Using PET-MAD-S 1.6 in UPET, we searched for the pressure that brings the lattice parameter a of Al3InAs2P2 (R3m) to 3.98 Å, with a tolerance of 0.01 Å. The set of settings we were able to run comprises 0, 1, 2 and 4 GPa and nothing else.

At 0 GPa, the first calculation returned 4.02 Å.

Since pressure usually shortens the lattice parameters, and the value found so far was too high, the search shifted to 2 GPa, where the result was 3.98 Å. That is close enough to the target of 3.98 Å, and no further runs were needed.